Question: for which pressure is the density of NbWO4 (P2_1/c) equal to 8.967 g/cm³, within 0.010 g/cm³? I settle it with calculations at the PBE level in SIESTA 5.4.2. The settings available to me are 0, 2, 4 and 6 GPa, and nothing in between.

Starting at 0 GPa, I get 8.779 g/cm³. So far the value is too low. From physics, pressure raises the density. I therefore continue with 2 GPa, and the result is 8.846 g/cm³. I draw a straight line through the last two results. It meets the target near 5.6 GPa, so I run at 6 GPa, the closest setting, and get 8.973 g/cm³. With this I have met the target of 8.967 g/cm³ after three runs.